Which of 17 crystals that contain scandium has a volume per atom of 24.277 Å³, within 0.500 Å³? To find out, we calculate the volume per atom with PBEsol in VASP, one candidate at a time.

We do not need to calculate the mean atomic mass, because it is already known for all candidates, and the table lists it.

| candidate | structure | mean atomic mass (u) |
|---|---|---|
| ScAlInN3 | P2_1 | 38.13 |
| YSc2In2N5 | I4/mmm | 47.85 |
| Sc2Ru2AsP | P-6 | 66.32 |
| ScGa3N4 | Pm | 38.77 |
| Mg3Sc2Al3InO12 | Cm | 26.22 |
| LaSc6AlN8 | C2/m | 34.23 |
| Sc3SbO6 | R3 | 35.26 |
| Sc3In2N5 | R3m | 43.45 |
| Sc2GaN3 | I4/mmm | 33.61 |
| Sc4AlGaN6 | P4/nmm | 30.05 |
| Sc6CoTe2 | P-62m | 64.87 |
| La2ScAlSe6 | P4/mmm | 82.36 |
| Sc3Al3GaBN8 | Pm | 25.53 |
| Ba2Sc4ZrNbO12 | Pm | 41.53 |
| LiSc4Pb | P-6m2 | 65.66 |
| Y2ScInN4 | P4mm | 49.20 |
| Sc2ZnSnO6 | P-6m2 | 37.00 |

To choose among the candidates, we relied on a trend seen in earlier results for crystals that contain scandium: a higher mean atomic mass mostly goes with a larger volume per atom.

We begin the search with YSc2In2N5 and obtain a volume per atom of 12.458 Å³.

That lies below the target, so we move to La2ScAlSe6, which has a higher mean atomic mass of 82.36 u. The calculation gives 24.445 Å³.

That matches the target of 24.277 Å³, and so this crystal is the one sought. The search took two runs in total.